# Search for the thickness of a film with (11-20) faces that sets the mean nearest-neighbour distance of Ti (hcp)

The aim is to find the thickness of a film with (11-20) faces at which Ti (hcp) has a mean nearest-neighbour distance of 2.7953 Å, within 0.0020 Å. The mean nearest-neighbour distance is calculated with spline MEAM in LAMMPS 22 Jul 2025. The available settings are limited to 4.3, 5.8, 7.2 and 8.7 Å.

A first calculation at 8.7 Å gives 2.8161 Å.

Settings on only one side remain after the first run, at an extreme setting, returned a value that is too high. Running 7.2 Å next gives 2.8145 Å.

The value moved toward the target without reaching it. A run further on, at 4.3 Å, gives 2.7827 Å.

The target lies between the results at 4.3 Å and 7.2 Å, so the next run is at 5.8 Å, between the two. It gives 2.7952 Å.

The result lies within the tolerance, so the search stops here.